To find a crystal among 9 crystals that contain titanium with a maximum atomic spin moment of 0.720 μB (within 0.070 μB), candidates were calculated one after another at the r2SCAN+rVV10 level using VASP 6.6.1. The crystal structures used in these calculations had previously been relaxed at the r2SCAN level.

The following table collects the densities of states near the Fermi level of the candidates, which are known from earlier calculations.

```
candidate    structure  DOS within 0.2 eV of the Fermi level (states/eV per atom)
LaTiAl2O6       P4/mmm                                                      0.134
Ti2Cu5AgW2        P4mm                                                      0.425
Ti2Nb2Cu5Ag       P4mm                                                      0.627
TiTaO4            Cmmm                                                      0.424
Sr2TiCrO6        Fm-3m                                                      0.365
Sr2TiRuO6         I4/m                                                      0.217
HfTiCrN3          Imm2                                                      0.300
Ti2Ta2Cu5Ag       P4mm                                                      0.591
Ti2Cu5AgMo2       P4mm                                                      0.432
```

For crystals that contain titanium, earlier results indicate that the maximum atomic spin moment is mostly smaller where the density of states near the Fermi level is higher. We use this to guide the choice. The first candidate is TiTaO4, with a calculated maximum atomic spin moment of 0.599 μB. Since the result falls short of the target, we moved to a lower density of states near the Fermi level and calculated HfTiCrN3 (0.300 states/eV per atom), obtaining 2.815 μB. With the result above the target, we turned to Sr2TiCrO6, whose density of states near the Fermi level of 0.365 states/eV per atom is higher, and found 2.044 μB. The search therefore concludes without finding a suitable crystal. According to the guiding rule and the values obtained so far, the density of states near the Fermi level of the wanted crystal should lie between 0.365 states/eV per atom and 0.424 states/eV per atom, but every untried candidate lies outside this window. The nearest value, 0.599 μB, was found for TiTaO4.